Sought is the one among 11 crystals of space group P6_3mc whose Young's modulus equals 39 GPa within 4 GPa. Each candidate is calculated in turn with MACE-MPA-0+D3(BJ) using MACE 0.3.16. For each candidate, earlier calculations provide the volume per atom:

| candidate | volume per atom (Å³) |
|---|---|
| MgZnSe2 | 24.5 |
| YGaCO | 13.4 |
| GaSe | 24.7 |
| NbTlC2 | 16.0 |
| NaLi2Sb | 21.5 |
| WSeS | 19.5 |
| GaTe | 29.1 |
| NbInC2 | 15.4 |
| In2TeSe | 32.7 |
| YInCO | 16.1 |
| In3AsP2 | 26.8 |

Among crystals of space group P6_3mc, a larger volume per atom has mostly gone with a lower Young's modulus in earlier results, and the search uses this as a guide.

The search begins with WSeS, which gives 103 GPa. This is too high, so a crystal with a larger volume per atom comes next: GaTe, whose volume per atom is 29.1 Å³. It gives 49 GPa. According to a straight line through the last two results, the target corresponds to a volume per atom near 30.9 Å³. In2TeSe, whose volume per atom of 32.7 Å³ is closest among those left, yields 28 GPa. Search outcome: the results so far and the rule guiding the search indicate that the wanted crystal should have a volume per atom between 29.1 Å³ and 32.7 Å³. None of the untried candidates falls in that range. The closest value found was that of GaTe, at 49 GPa, after three runs.